### Finding a crystal with a given bulk modulus among crystals of space group I4mm

The question is which of 16 crystals of space group I4mm reaches a bulk modulus of 186 GPa, to within 9 GPa. Each candidate is calculated separately with PBEsol, using the unnamed plane-wave code. Before choosing, we collect what is already known. Earlier calculations provide the mean nearest-neighbour distance for each candidate:

| candidate | mean nearest-neighbour distance (Å) |
|---|---|
| BaCuGe3 | 2.67 |
| TaNbMoC3 | 2.18 |
| In4Bi3Sb | 3.07 |
| TiAlRu | 2.60 |
| SrNiGe3 | 2.52 |
| TiAlCu | 2.59 |
| Al4Bi3Sb | 2.81 |
| BaAuSi2Ge | 2.70 |
| Ga4Bi3Sb | 2.87 |
| ZrTi2N2O | 2.10 |
| Zr4Ti4Cu3Ag | 2.73 |
| Fe2Si3Ge | 2.34 |
| SrRhGe3 | 2.59 |
| InSnBi | 3.28 |
| Ac4Br3ClO4 | 2.75 |
| Cs2PtCl5F | 2.51 |

Among crystals of space group I4mm, a larger mean nearest-neighbour distance mostly goes with a lower bulk modulus, as earlier results show. We use this to choose among the candidates.

1. Starting with TiAlRu, we obtain 175 GPa.
2. To raise the result, we choose a smaller mean nearest-neighbour distance. The candidate TiAlCu (2.59 Å) gives 134 GPa.
3. The result for TiAlCu moved away from the target, against the rule of thumb. So the mean nearest-neighbour distance does not decide everything. The search continues. To raise the result, we choose a smaller mean nearest-neighbour distance. The candidate Fe2Si3Ge (2.34 Å) gives 180 GPa.

No further crystals need to be checked, because this result is within the tolerance. This crystal is the one that was looked for.